WMoS4 (single layer): biaxial strain in its plane required for a specified minimum direct gap

Target: a minimum direct gap of 1.79 eV for WMoS4 (single layer), within 0.01 eV. Setting varied: biaxial strain in its plane. Each run is calculated with LDA in VASP. The set of permitted settings is limited to 0, +0.75, +1.5 and +2.25 %.

A first calculation at 0 % gives 1.85 eV. With the first run at an end of the range and its value too high, only one direction is left to explore. The workflow continues with +1.5 %: 1.71 eV. A straight line through the last two runs reaches the target at about +0.64 %. The nearest available setting is +0.75 %, which gives 1.79 eV. The target of 1.79 eV is met within the tolerance after three runs.